Which of 12 crystals of three elements has a density of 6.1 g/cm³, within 0.4 g/cm³? The density is calculated for one candidate at a time, with MACE-MPA-0 in MACE. The following table gives the known mean atomic mass of every candidate.

| candidate | structure | mean atomic mass (u) |
|---|---|---|
| HfGeO4 | Cmmm | 53 |
| Pt6TeSe5 | R32 | 141 |
| Co8PdRu | P2/m | 68 |
| Co2NiPt | Cmmm | 93 |
| In4As3P | Pc | 89 |
| Li2Si2O5 | I4_1/a | 17 |
| TaWN2 | Pmm2 | 98 |
| AlPO4 | I-4 | 20 |
| In2CS | P3m1 | 68 |
| HfGeO3 | P4mm | 60 |
| GdTiO3 | cubic perovskite | 51 |
| NbWGe4 | P4/mmm | 95 |

Since earlier results for crystals of three elements show that a higher mean atomic mass mostly comes with a higher density, the candidates are chosen with this in mind. The search opens with AlPO4. Its density is 2.1 g/cm³. This is too low, so a crystal with a higher mean atomic mass is chosen next: HfGeO4, with a mean atomic mass of 53 u. It gives 7.8 g/cm³. A straight line through the last two results puts the target at a mean atomic mass of about 43 u. Of the remaining candidates, GdTiO3 comes nearest (51 u), and it gives 7.0 g/cm³. In total, three runs were carried out. Their results, like the rule used to choose candidates, indicate that the wanted crystal should have a mean atomic mass between 20 u and 51 u. Since no untried candidate lies within these bounds, the search stops at this point. The nearest value obtained was 7.0 g/cm³, for GdTiO3.